The question is which of 9 crystals of space group Cm that contain nitrogen has a band gap of 2.5 eV, within 0.1 eV. The band gap is calculated with PBE in CP2K, for one candidate at a time. All structures had first been relaxed with PBEsol. The following table gives the mean atomic mass of every candidate. This property is known in advance.

| candidate | mean atomic mass (u) |
|---|---|
| AlGa3As2N2 | 51.75 |
| AlIn5N6 | 57.09 |
| Al3Ga2InN6 | 34.94 |
| AlGa3P2N2 | 40.76 |
| Sc3Al2GaN6 | 28.55 |
| HfSi3Ge2N8 | 37.15 |
| AlGa3Sb2N2 | 63.46 |
| MgHf2ZnAl8N12 | 34.61 |
| YAl3Ga2N6 | 32.78 |

Earlier work on crystals of space group Cm that contain nitrogen gives a rule. A higher mean atomic mass mostly means a smaller band gap. The search follows this rule.

The first calculation is for AlIn5N6. Its band gap is 0.2 eV.

Since this is too low, HfSi3Ge2N8 is chosen next. Its mean atomic mass, 37.15 u, is lower. It gives 1.6 eV.

The value is too low. So the search moves to a lower mean atomic mass. The next candidate is Sc3Al2GaN6 (28.55 u), which gives 2.6 eV.

That matches the target. No further crystal needs to be checked.